## Finding the pressure that gives CoSe (NiAs type) a chosen density

The aim here is to find the pressure at which the density of CoSe (NiAs type) reaches 7.946 g/cm³, to within 0.020 g/cm³. This was done with calculations using PET-OMat-S in UPET. It should be said that runs could only be carried out at 0, 1.5, 3 and 6 GPa, and no intermediate settings were considered.

A first run was made at 0 GPa, and the result is 7.764 g/cm³.

It is known that pressure raises the density. As the result up to this point was too low, this pointed towards 3 GPa, which gave 7.985 g/cm³.

The results at 0 GPa and 3 GPa are on either side of the target, so 1.5 GPa was chosen next. This gives 7.877 g/cm³.

Although 7.946 g/cm³ falls between the results for the adjacent settings 1.5 GPa and 3 GPa, neither result is within the tolerance, so no suitable setting was found. The best available is 3 GPa, which gives 7.985 g/cm³. A linear estimate between the two places the target at about 2.5 GPa.